Task: find which of 11 crystals that contain zirconium has a mean nearest-neighbour distance of 2.31 Å, within 0.04 Å. The mean nearest-neighbour distance is calculated for one candidate at a time, with PET-MAD-S 1.6 in UPET 0.3.1.

Candidates and their known mean atomic mass:

| candidate | structure | mean atomic mass (u) |
|---|---|---|
| YZrHf2 | Pmm2 | 134.28 |
| ZrHf2SnSe8 | I-42m | 99.89 |
| Zr4AlN3 | P6_3/mmc | 54.24 |
| ZrAlAg | Imma | 75.36 |
| ZrHfTa2S8 | P422 | 74.01 |
| ZrO2 | fluorite | 41.07 |
| Zr3Si3N8 | Imm2 | 33.57 |
| Zr3HfO8 | Pmm2 | 48.35 |
| Zr3C2 | P6_3/mmc | 59.54 |
| Na4ZrCO6 | C2 | 24.27 |
| ZrHf5C5N | Cm | 88.14 |

In earlier results for crystals that contain zirconium, mean atomic mass and mean nearest-neighbour distance mostly rise together. A higher mean atomic mass points to a larger mean nearest-neighbour distance. The next candidate is picked on that basis. ZrO2 is calculated first and gives 2.20 Å. The result is below target. We move to a higher mean atomic mass and pick Zr3HfO8 (48.35 u). Result: 2.07 Å. The run on Zr3HfO8 did not follow the mean atomic mass trend. The result moved away from the target. The search goes on. To bring the value up, I chose ZrHfTa2S8, whose mean atomic mass is higher at 74.01 u. Its result was 2.42 Å. The last two results, on a straight line, point to a mean atomic mass of about 65.95 u. Zr3C2 (59.54 u) is nearest and gives 2.28 Å. This is the crystal that was looked for. The search ends after four runs.